Find the biaxial strain in the (111) plane at which PbF2 (fluorite) has a density of 7.55 g/cm³, within 0.02 g/cm³. The runs use LAK in VASP. Only the settings -3, -1.5, 0, +1.5 and +3 % can be used for runs.

The first run, at 0 %, gives 7.64 g/cm³. So far the result is too high, and stretching a crystal usually lowers its density. This points to +1.5 %, which gives 7.54 g/cm³. This matches 7.55 g/cm³ within the tolerance, which ends the search.